At which biaxial strain in the (0001) plane does the mean nearest-neighbour distance of Si2Ge5Sn (R3m) reach 2.477 Å, within 0.001 Å? We answer this with a series of GFN1-xTB calculations in tblite. Runs were possible at -1.5, -0.75, 0, +0.75 and +1.5 % and at no other settings, which limits the question to these points.

The search opens with a run at 0 %, which gives 2.485 Å.
The value so far was too high. Because stretching a crystal usually moves its atoms apart, the next run used -0.75 %, which gave 2.483 Å.
The previous step moved toward the target without reaching it, so we continue to -1.5 %, which yields 2.478 Å.
This lies within the tolerance, so the search ends here.